The question addressed here is at which biaxial strain in the (001) plane the volume per atom of Si11Ge5 (Pm) reaches 20.79 Å³, within 0.03 Å³, and calculations with GPAW at the PBEsol level are used to answer it. It should be kept in mind that the available settings are limited to -1, -0.5, 0, +0.5 and +1 %.

Starting at -1 %, one obtains 20.61 Å³.

The result so far was too low, and since stretching a crystal usually gives it more volume, the next run used -0.5 %, which gave 20.78 Å³.

This lies within the tolerance, and the search ended there.